The search looks among 9 crystals of space group P-4m2 for one with a density of 5.9 g/cm³, to within 0.1 g/cm³. Candidates are calculated one after the other with PBE in the unnamed code. The table below gives the mean atomic mass of every candidate, which is known in advance.

| candidate | mean atomic mass (u) |
|---|---|
| Zn2Sn5N | 92.29 |
| Mg5NiTe6 | 78.82 |
| AlBSb2 | 70.33 |
| Be3Te4 | 76.78 |
| Mg3CdTe4 | 86.97 |
| Ga5InP6 | 54.11 |
| Mg3CdS4 | 39.20 |
| Zn4Se3S | 66.31 |
| Mg3CdSe4 | 62.65 |

In earlier results for crystals of space group P-4m2, mean atomic mass and density have mostly risen together, a higher mean atomic mass going with a higher density. This helps decide which candidate to try.

Starting with Mg5NiTe6, the density comes out at 4.0 g/cm³. Since the value is too low, the search turns to a higher mean atomic mass, choosing Zn2Sn5N (92.29 u). It gives 6.6 g/cm³. A straight line through the last two results puts the target at a mean atomic mass of about 88.66 u. Among the crystals left, Mg3CdTe4 comes nearest, at 86.97 u, and gives 4.1 g/cm³. The search ended without a match. Judging by the results so far and the rule that guided the search, the wanted crystal should have a mean atomic mass between 86.97 u and 92.29 u, but none of the untried candidates falls in that range. The closest result was that of Zn2Sn5N, at 6.6 g/cm³.